We seek the pressure that brings the effective electron mass of AlBN2 (P-3m1) to 0.761 mₑ, within 0.009 mₑ, using PBE+D3(BJ) calculations in Quantum ESPRESSO. Runs can be made only at 0, 0.5, 1 and 2 GPa.

Starting at 0 GPa: 0.867 mₑ. Since the first run already sat at an end of the range and came out too high, every remaining candidate lies on one side of it. Next: 0.5 GPa. Result: 0.806 mₑ.

The linear estimate is about 0.87 GPa, and the nearest setting available is 1 GPa. It gives 0.761 mₑ. That meets the target of 0.761 mₑ within the tolerance, so no further run is needed.